# Searching crystals of three elements for a wanted formation energy

We search 13 crystals of three elements for a formation energy of -2.1918 eV/atom. The tolerance is 0.0300 eV/atom. Candidates are calculated one at a time with PBE in SIESTA.

We already know the mean atomic mass of every candidate. It is listed below:

| candidate | structure | mean atomic mass (u) |
|---|---|---|
| Mg4Zn3O7 | R-3m | 29 |
| Ga2CdSe4 | I-4 | 81 |
| TaBiSe4 | Cmmm | 118 |
| CdAu10Sn | C2 | 183 |
| InAlSb2 | Cm | 96 |
| Ni2SO | R-3m | 41 |
| Ti4Cu3Ag | Amm2 | 61 |
| FeNi2Pt | Pmmm | 92 |
| Zn5PbSe6 | P3m1 | 84 |
| ZrWB4 | P-6m2 | 53 |
| PSe2F | Amm2 | 52 |
| GaAuS2 | P3m1 | 83 |
| ZrTi3Si4 | Pm | 43 |

We know something from earlier results. In crystals of three elements, the formation energy is mostly higher when the mean atomic mass is higher. The search uses this.

The search begins with Ga2CdSe4, which gives -0.6471 eV/atom.

The last result is too high. So the next candidate has a lower mean atomic mass: Mg4Zn3O7, at 29 u. It gives -2.2014 eV/atom.

The target was -2.1918 eV/atom. This crystal meets it, so the search stops here.